### Search over thickness of a film with (110) faces for a set minimum direct gap of GaAs (zinc blende)

The question is which thickness of a film with (110) faces brings the minimum direct gap of GaAs (zinc blende) to 2.005 eV, within 0.060 eV. Calculations with rSCAN in GPAW answer it. These calculations start from structures relaxed with PBE. The available settings are 4.1, 10.2, 16.3 and 22.4 Å. No others can be run.

Run one is at 16.3 Å. It gives 1.040 eV. The value falls short of the target. One run cannot show which way to go. A second run at 4.1 Å gives 2.041 eV. This meets the target of 2.005 eV within the tolerance. The search stops after two runs.